Search over biaxial strain in the (0001) plane for a chosen density in ZrHf4N5 (R-3m)

The density of ZrHf4N5 (R-3m) is to be brought to 12.76 g/cm³, within 0.01 g/cm³, by adjusting the biaxial strain in the (0001) plane. Each setting is calculated with PBEsol using VASP. Calculations are available only at the following settings: -1.5, -1, -0.5 and 0 %.

The first run, at 0 %, gives 12.73 g/cm³. It is known that stretching a crystal usually lowers its density. With the current value too low, the next run therefore uses -0.5 % and returns 12.80 g/cm³. Here the search finishes with no setting inside the tolerance. The results for -0.5 % and 0 %, which sit next to each other among the available settings, bracket the target of 12.76 g/cm³. The nearest result is that of 0 %, 12.73 g/cm³, and a linear estimate puts the target at about -0.21 %.